## Which share of Si replaced by Sn gives Si3GeO8 (P2/m) the wanted lattice parameter b

At what share of Si replaced by Sn does the lattice parameter b of Si3GeO8 (P2/m) reach 2.718 Å, within 0.020 Å? Calculations with r2SCAN in the unnamed code answer this. Calculations can be run at 0, 33.3, 66.7 and 100 % and at no other settings.

The first run, at 33.3 %, gives 2.856 Å.

Too high. A single run cannot show the direction, so 100 % is tried next. It gives 3.129 Å.

That step was in the wrong direction. A run at 0 %, on the opposite side, gives 2.720 Å.

The search ends here, after three runs. The result is within the tolerance.